## Screening crystals that contain silver for a given band gap

Problem: which of 9 crystals that contain silver has a band gap of 0.40 eV within 0.10 eV? The band gap is calculated one candidate at a time with PW91 in GPAW 26.7.0. Structures: relaxed with PBE prior to these calculations. The following table gives the known mean atomic mass of all candidates.

| candidate | mean atomic mass (u) |
|---|---|
| BaAg2SnSe4 (I222) | 98.46 |
| YAgO3 (P6_3cm) | 48.95 |
| Ag4Bi (Ccce) | 128.09 |
| HfAg2WS6 (R3) | 77.04 |
| LiNb2AgO6 (R3) | 39.66 |
| Na4AgCl5 (Immm) | 37.71 |
| CuAgBr2 (P3m1) | 82.81 |
| AlAgS2 (I-42d) | 49.74 |
| Ag2WSnS6 (R3) | 71.06 |

Earlier results for crystals that contain silver show that those with a higher mean atomic mass mostly have a smaller band gap. This guides the choice of the next candidate.

Starting with AlAgS2, the calculated band gap is 1.84 eV.

Since the value lies above the target, CuAgBr2 is chosen for its higher mean atomic mass of 82.81 u. It yields 0.39 eV.

The tolerance is met, and this crystal is the one looked for. The search took two runs.